Using PW91 in SIESTA, we calculate the band gap of 16 crystals of space group R-3 one by one until one reaches 1.362 eV within 0.100 eV. The crystal structures stem from an earlier PBEsol relaxation.

For every candidate, we know the mean atomic mass in advance, as the table shows.

| candidate | mean atomic mass (u) |
|---|---|
| BaNi2P2O8 | 34 |
| Ti3SnO8 | 33 |
| Li2TaNbO6 | 38 |
| ScAgGe2O6 | 39 |
| InAgGe2O6 | 46 |
| Ba3Ag2 | 126 |
| W3SnO8 | 67 |
| Ge3SnO8 | 39 |
| TlAgGe2O6 | 55 |
| Li2NbBiO6 | 41 |
| BaZrB2O6 | 35 |
| CaTi4P6O24 | 23 |
| BaNi2N2O8 | 32 |
| Li2NbSbO6 | 32 |
| BaNi2Sb2O8 | 48 |
| BaV2Ni2O8 | 37 |

The search draws on earlier results for crystals of space group R-3, in which the band gap is mostly smaller where the mean atomic mass is higher.

1. Our first calculation, on ScAgGe2O6, returns 1.849 eV.
2. Since the value lies above the target, we choose a higher mean atomic mass and calculate InAgGe2O6 (46 u), which gives 1.096 eV.
3. A linear estimate from the last two results suggests a mean atomic mass of about 44 u. Among those left, Li2NbBiO6 is nearest, at 41 u. Its result is 1.353 eV.

It is the crystal the search is after, so no further candidate is checked.